**Locating the pressure that yields the required density in ZrHf2TiO8 (Pmm2)**

To find the pressure giving ZrHf2TiO8 (Pmm2) a density of 7.69 g/cm³ (tolerance 0.01 g/cm³), a series of MACE-MPA-0 calculations was carried out in MACE 0.3.16. Calculations are available only at 0, 1.5, 3 and 4.5 GPa.

A first run at 4.5 GPa yields 7.92 g/cm³.

At this stage the result is too high. It is known that pressure raises the density, so the search moved to 1.5 GPa, which gave 7.77 g/cm³.

On a linear estimate from the two latest runs, the target lies near -0.1 GPa. The nearest setting is 0 GPa, giving 7.69 g/cm³.

The result is within the tolerance, and no further runs are needed.